In this example we wanted to know at which biaxial strain in the (001) plane the volume per atom of TiSi2 (Cmcm) reached 14.38 Å³, within 0.02 Å³. We answered this with PET-OMat-S calculations in UPET 0.3.1. We restricted ourselves to -0.75, 0, +0.75 and +1.5 %, because no calculations could be carried out at any other setting.

We began with a run at +1.5 %, which gave 14.69 Å³. At this point the value was too high. We knew that stretching a crystal usually gives it more volume, so we chose 0 % as the next setting, on the side that this pointed to. It gave 14.39 Å³. This met the target of 14.38 Å³ within the tolerance, so we stopped.